Finding the strain along [11-20] under uniaxial stress at which GaAlP2 (P3m1) reaches a given mean nearest-neighbour distance

We want to find the strain along [11-20] under uniaxial stress that brings the mean nearest-neighbour distance of GaAlP2 (P3m1) to 2.349 Å, with a tolerance of 0.001 Å, using r2SCAN calculations in the unnamed plane-wave code. The setting cannot be varied freely here, because results can be obtained at -3, -2, -1 and 0 % and at no other values.

The first run, at 0 %, gives 2.364 Å.

At this stage the value is too high. It is known that stretching a crystal usually moves its atoms apart, and so the setting -2 % should bring the value closer to the target. The run gives 2.350 Å.

This falls within the tolerance, and with it the search ends after two runs in all.